At which biaxial strain in the (0001) plane does the volume per atom of CrAgTeSe (R3m) come to 25.932 Å³, within 0.020 Å³? Calculations with PBEsol in GPAW 26.7.0 are used to answer this. Results can be obtained for -3, -1.5, 0, +1.5 and +3 %, and for no setting in between or beyond.

The initial run is at +3 %. It gives 26.536 Å³. The value so far is too high. Since stretching a crystal usually gives it more volume, the next setting is 0 %, which gives 26.152 Å³. The last two runs define a straight line that meets the target at about −1.7 %. Running at the nearest available setting, −1.5 %, gives 25.982 Å³. The change was in the right direction but too small. A run further on, at −3 %, gives 25.860 Å³. Between −3 % and −1.5 % no further setting is available, and the target of 25.932 Å³ falls between their results. Neither is close enough. −1.5 % comes nearest with 25.982 Å³. A linear estimate puts the target at roughly −2.1 %.